At which biaxial strain in the (001) plane does the density of Zr3Hf3O2 (C2) reach 9.64 g/cm³, within 0.02 g/cm³? This is answered here by calculations with PBE in CP2K. The data set covers the settings -2, -1, 0, +1 and +2 % and no others.

The first run, at 0 %, gives 9.82 g/cm³.
Because stretching a crystal usually lowers its density, a result that is too high tells us which side to search on. The next run uses +1 % and gives 9.69 g/cm³.
The last step went the right way but not far enough, so the next run goes further, to +2 %. It gives 9.57 g/cm³.
No available setting meets the target. Of the neighbouring settings +1 % and +2 %, whose results bracket 9.64 g/cm³, neither is close enough, and +1 % comes nearest with 9.69 g/cm³. Linear interpolation between them puts the target at about +1.4 %.